Target: a shear modulus of 101.3 GPa, give or take 4.0 GPa. Candidates: 14 crystals of four elements. Method: PBE in the unnamed plane-wave code, one crystal per run. Earlier calculations give the volume per atom for each candidate, as follows.

```
candidate   structure  volume per atom (Å³)
Cs2Pb2I5Br     I4/mmm                50.757
KScNb2O6       P4/mmm                12.833
K2TaVO6        P4/mmm                12.208
FeNi4Ir2Ge     P4/mmm                12.413
Li2TaNbO6        P4/m                11.573
Ba2LaSbO6        C2/m                16.510
BaSnSO2        P4/mmm                18.495
K4TaSbO6           P3                17.851
Cs2Rb3KBr6       Cmmm                38.243
BaMnBiSb       I4/mmm                31.685
LiInTeSe         P3m1                24.944
K3PSe2S2         Fmm2                30.697
Al5GaAs3P3       P31m                22.162
BaSrHf2O6        Cmmm                14.516
```

For crystals of four elements, earlier results point one way: a larger volume per atom mostly comes with a lower shear modulus. The choice of candidate follows this.

Ba2LaSbO6 first. Its shear modulus is 36.8 GPa. The value falls short. A smaller volume per atom should help, so Li2TaNbO6, at 11.573 Å³. It gives 99.0 GPa. This is the crystal that was sought, with a value matching 101.3 GPa.